Among 12 crystals that contain silicon, a crystal is sought whose minimum direct gap is 5.80 eV, within 0.20 eV. Each candidate is calculated in turn with PBE, using CP2K 2026.2. Structural relaxation had been carried out earlier with LDA, not with the method of these calculations. Each candidate's mean atomic mass is known beforehand and given in the table.

| candidate | mean atomic mass (u) |
|---|---|
| ZrSiO4 (I4_1/amd) | 30.6 |
| HfSi2O6 (C222) | 36.7 |
| SiGe (P3m1) | 50.4 |
| Y2HfSiO7 (Cm) | 45.1 |
| ZrSiGe2O8 (Cmm2) | 32.7 |
| YNbSiGeS8 (I-4m2) | 44.9 |
| SiO2 (P4_12_12) | 20.0 |
| Zn2SiO4 (I-42m) | 31.8 |
| ZnIn2SiO6 (I4/m) | 41.9 |
| ZrSi2O6 (C222) | 27.0 |
| SiGe4 (C2/m) | 63.7 |
| SnSiO4 (I4_1md) | 35.1 |

The choice is guided by earlier results for crystals that contain silicon: in these, a higher mean atomic mass mostly accompanies a smaller minimum direct gap. First, SiGe is calculated, giving 0.54 eV. Since the result is too low, SiO2 is chosen next for its lower mean atomic mass of 20.0 u. The result is 5.76 eV. This lies within the tolerance of the target, and the crystal is the one looked for. The search ends after two runs.